For WMoS4 (P-6m2), which strain along [11-20] under uniaxial stress gives a density of 6.62 g/cm³ within 0.01 g/cm³? Calculations with PBE+D3(BJ) in GPAW 26.7.0 decide. Runs can be made only at -2.4, -1.2, 0, +1.2 and +2.4 %.

First run, at 0 %: 6.52 g/cm³.

Result so far: too low. Known relation: stretching a crystal usually lowers its density. Next setting accordingly: −2.4 %. Value: 6.62 g/cm³.

The result lies within the tolerance around the target 6.62 g/cm³. The search stops after two runs.